For Al2CoRu (P4/mmm), the pressure is sought at which the density equals 7.25 g/cm³ within a tolerance of 0.01 g/cm³. The calculations are done with PBEsol in CP2K 2026.2. A run may be performed at each of the settings 0, 3, 6 and 9 GPa, but at no other setting.

The first run, at 0 GPa, gives 7.15 g/cm³.
It is known that pressure raises the density. As the value so far is too low, the next setting lies on the side this indicates, and the run at 3 GPa gives 7.25 g/cm³.
This result is acceptable within the tolerance, which ends the search.